Question: at which strain along [001] under uniaxial stress does the mean nearest-neighbour distance of Si3GeSn2 (Imm2) reach 2.473 Å, within 0.001 Å? Answered by calculations with SCAN in VASP 6.6.1. Available settings for the runs: -1.6, -0.8, 0, +0.8 and +1.6 %. No other values can be run.

First run at +0.8 %: 2.480 Å. The value is too high. Stretching a crystal usually moves its atoms apart, so the search moves to -0.8 %, which gives 2.475 Å. A linear estimate gives about -1.44 %. Run at -1.6 %, nearest possible: 2.473 Å. The target was 2.473 Å, and this result is within tolerance. Done.